At which pressure does the volume per atom of LaS (rock salt) reach 24.45 Å³, within 0.03 Å³? We answer this with PBE+D3 calculations in VASP 6.6.1. The calculations can be run at 0, 0.5, 1, 1.5 and 2 GPa and at no other settings.

At 0 GPa, the calculation gives 24.73 Å³. The current result is too high, and pressure lowers the volume per atom. The search therefore moves to 0.5 GPa and obtains 24.59 Å³.

A straight line through the two latest runs hits the target near 1.00 GPa, so the next run is at 1 GPa. It gives 24.45 Å³. With this result inside the tolerance, the search is complete.

The table below lists all runs described above, in the order in which they were made.

| pressure (GPa) | volume per atom (Å³) |
|---|---|
| 0 | 24.73 |
| 0.5 | 24.59 |
| 1 | 24.45 |